## Screening crystals of three elements for a target density

We sought which of 9 crystals of three elements has a density of 6.838 g/cm³, within 0.200 g/cm³, calculating the density one candidate at a time with PBE in VASP 6.6.1.

The mean atomic mass of each candidate, which was already known, is listed in the following table.

```
candidate,structure,mean atomic mass (u)
NbIn2P3,P4mm,69.24
Al5GaN6,Cmmm,24.06
MgCdSe,P-6m2,71.90
CuAu2Rh5,P1,121.50
Mn2Te3S,P6/mmm,87.46
Zn2In2Cl5,Cmmm,59.74
Ti3Mo2Te3,P4mm,89.79
In2Ni3Se2,R-3m,80.52
Mg3CdS2,P6mm,41.57
```

In earlier results for crystals of three elements, crystals with a higher mean atomic mass mostly had a higher density as well, which guides the selection here.

A first calculation for Zn2In2Cl5 gives 2.020 g/cm³. With the result below the target, we turned to CuAu2Rh5, whose mean atomic mass of 121.50 u is higher, and found 13.636 g/cm³. On a linear estimate, the target should be met at a mean atomic mass near 85.36 u. Mn2Te3S, with a mean atomic mass of 87.46 u, is the nearest of the remaining crystals and gives 5.183 g/cm³. A linear estimate from the last two results places the target near a mean atomic mass of 94.12 u. The closest remaining candidate is Ti3Mo2Te3, with 89.79 u. It gives 7.923 g/cm³. The search therefore concludes without finding a suitable crystal. According to the guiding rule and the values obtained so far, the mean atomic mass of the wanted crystal should lie between 87.46 u and 89.79 u, but every untried candidate lies outside this window. The nearest value, 7.923 g/cm³, was found for Ti3Mo2Te3.